Our aim was to find a candidate among 16 films with (001) faces with an ionisation energy within 0.100 eV of 5.801 eV. The calculations were done one crystal at a time in SIESTA with PBEsol.

We start from the mean nearest-neighbour distances of the candidates, which were calculated before:

```
candidate	crystal structure	film	mean nearest-neighbour distance (Å)
NaCl(001)	rock salt	8.4 Å	2.783
Ba2TiO4(001)	I4/mmm	20.2 Å	2.192
NaF(001)	rock salt	9.3 Å	2.317
AgCl(001)	rock salt	10.9 Å	2.685
KF(001)	rock salt	10.8 Å	2.615
NaBr(001)	rock salt	14.8 Å	2.942
ZrHfO4(001)	P2_1/c	10.8 Å	2.010
CaBr2(001)	rutile	11.0 Å	2.799
SnO2(001)	rutile	8.0 Å	2.035
CsClO4(001)	F-43m	16.2 Å	1.778
NaIO4(001)	I4_1/a	11.7 Å	1.944
LaNbO4(001)	I4_1/a	5.9 Å	1.949
ScInN2(001)	I4_1/amd	6.8 Å	2.205
PbF2(001)	P4_12_12	10.0 Å	2.367
CdSb(001)	Pbca	8.7 Å	2.804
BaSe(001)	rock salt	16.4 Å	3.236
```

For films with (001) faces, a larger mean nearest-neighbour distance usually goes along with a lower ionisation energy, based on earlier results. This helped us choose the next candidate.

For AgCl(001), our first candidate, we get an ionisation energy of 5.655 eV.

This is too low, so next we tried a crystal with a smaller mean nearest-neighbour distance: KF(001), whose mean nearest-neighbour distance is 2.615 Å. It gives 5.797 eV.

This crystal fits the target of 5.801 eV, and the search ends after two runs.